# Tuning the width of the top valence band of GaP (zinc blende) by isotropic strain

This search looks for the isotropic strain at which GaP (zinc blende) has a width of the top valence band of 3.86 eV, within 0.02 eV. Each run uses r2SCAN in the unnamed code. Runs are available only at -3, -2.5, -2, -1.5, -1, -0.5 and 0 %.

The search starts at 0 %. The result is 3.54 eV. The starting setting was the most extreme one available. Its value fell short of the target. Settings on the far side do not exist, so the search moved the other way. With -0.5 %, the value is 3.62 eV. A straight line through the last two results meets the target near -2.00 %. The run at -2 % gives 3.85 eV. The search finished after three runs. The last result is within the tolerance.